## Matching the band gap of GaBN2 (P-62m) to a target by changing the pressure

We search for the pressure that brings the band gap of GaBN2 (P-62m) to 2.02 eV ± 0.01 eV. All runs use LDA in VASP 6.6.1. The choice of setting is limited to 0, 0.5, 1 and 2 GPa.

The first run, at 0 GPa, gives 2.10 eV. The first run was at an end of the available range, and the result came out too high. This leaves settings on one side only. The next choice is 1 GPa, which gives 1.95 eV. A linear estimate from the last two runs puts the target near 0.53 GPa. We run at 0.5 GPa, the closest setting, and get 2.02 eV. This value is within the tolerance of the target. The search took three runs in total.